Goal: find among 16 silicon-doped crystals that contain germanium a crystal whose change in volume per atom is −0.40 %, within 0.04 %. Each candidate was calculated separately with r2SCAN in VASP 6.6.1.

The table below lists the distance to the site's neighbours of each candidate, taken from earlier calculations.

```
candidate   crystal structure                      defect  mean distance to neighbours (Å)
Ge2SnN4                P2_1/m  Si-doped, cell of 28 atoms                           1.7558
MgGeAs2                 I-42d  Si-doped, cell of 32 atoms                           2.3638
CdGeO3                   R-3c  Si-doped, cell of 40 atoms                           1.8313
Mg2TiGeO6                  R3  Si-doped, cell of 40 atoms                           1.8208
PdIrGe                 P4/nmm  Si-doped, cell of 24 atoms                           2.3858
SrPd2Ge2               I4/mmm  Si-doped, cell of 25 atoms                           2.4631
CuIrGeS4                 Imma  Si-doped, cell of 28 atoms                           2.3376
ZnCu2GeTe4              I-42m  Si-doped, cell of 32 atoms                           2.5678
Ge5Sn3                     R3  Si-doped, cell of 32 atoms                           2.4949
Ge                    diamond  Si-doped, cell of 32 atoms                           2.4121
Ga2GeS                  I-42d  Si-doped, cell of 32 atoms                           2.3804
GeC7                    P-43m  Si-doped, cell of 64 atoms                           1.7565
YAl2Ge2                 P-3m1  Si-doped, cell of 30 atoms                           2.4955
Li2GeO3                Cmc2_1  Si-doped, cell of 36 atoms                           1.6490
Hf2Ge                  I4/mcm  Si-doped, cell of 24 atoms                           2.7601
Mg3ZnGe2O8               R-3m  Si-doped, cell of 28 atoms                           1.6723
```

Among silicon-doped crystals that contain germanium, a larger distance to the site's neighbours had mostly gone with a larger change in volume per atom in earlier results, and we chose candidates accordingly. The search began with Si-doped Mg2TiGeO6. Its change in volume per atom was −1.24 %. Since the result was too low, we chose Si-doped Ge5Sn3, with a larger distance to the site's neighbours (2.4949 Å). Its result was −0.50 %. The last two results, on a straight line, pointed to a distance to the site's neighbours of about 2.5860 Å. Among those left, Si-doped ZnCu2GeTe4 (2.5678 Å) was nearest. Its result was −0.58 %. For Si-doped ZnCu2GeTe4, the value moved away from the target, which showed that the distance to the site's neighbours was not the only factor. We carried on with the search. Since the result was too low, we chose Si-doped Hf2Ge, with a larger distance to the site's neighbours (2.7601 Å). Its result was −0.41 %. The target was met by Si-doped Hf2Ge at −0.41 %.